### The density of states near the Fermi level across crystals of space group I4mm that contain carbon: locating a target value

Sequential PBE calculations in SIESTA are used to identify, among 10 crystals of space group I4mm that contain carbon, a crystal with a density of states near the Fermi level of 0.47 states/eV per atom within 0.01 states/eV per atom.

For guidance, the already known mean atomic mass of the candidates is tabulated below.

\begin{tabular}{lr}
\hline
candidate & mean atomic mass (u) \\
\hline
Ta2NbSiC2 & 84.49 \\
TiNb2CN2 & 45.62 \\
HfTaNbC3 & 81.40 \\
SrCo2SeC & 59.29 \\
Zr2NbCN2 & 52.56 \\
Zr2HfCN2 & 66.83 \\
HfTi2CN2 & 52.37 \\
MoSiC & 45.35 \\
HfNb2CN2 & 67.39 \\
TiTa3VC5 & 70.17 \\
\hline
\end{tabular}

The selection is guided by earlier results for crystals of space group I4mm that contain carbon: in these, the density of states near the Fermi level mostly falls as the mean atomic mass rises. The search starts with HfTaNbC3: 0.32 states/eV per atom. The last value lies below the target. Moving to a lower mean atomic mass, HfNb2CN2 (67.39 u) is calculated, and 0.30 states/eV per atom is obtained. The rule of thumb fails for HfNb2CN2, showing that mean atomic mass is an incomplete guide. Further candidates are evaluated. Since the result lies below the target, we turn to a crystal with a lower mean atomic mass, namely Zr2NbCN2 (52.56 u), which yields 0.31 states/eV per atom. The value falls short of the target. MoSiC, whose mean atomic mass is lower at 45.35 u, is calculated next. It gives 0.47 states/eV per atom. With this result, the crystal matching the target of 0.47 states/eV per atom is found.